Here it is shown how the biaxial strain in the (001) plane can be found at which the mean nearest-neighbour distance of Mn6NiPtN2 (P4/mmm) equals 1.9823 Å to within 0.0020 Å. Each run is a calculation with r2SCAN+rVV10 in the unnamed code. The choice of settings is limited, since a run can be set up only at -2.4, -1.2, 0, +1.2 and +2.4 %.

First, the calculation is run at 0 %, giving 1.9951 Å. The result obtained so far is too high. This can be corrected by using the fact that stretching a crystal usually moves its atoms apart. On that basis −1.2 % is chosen, giving 1.9831 Å. The required accuracy has been reached, and the search is finished with two runs.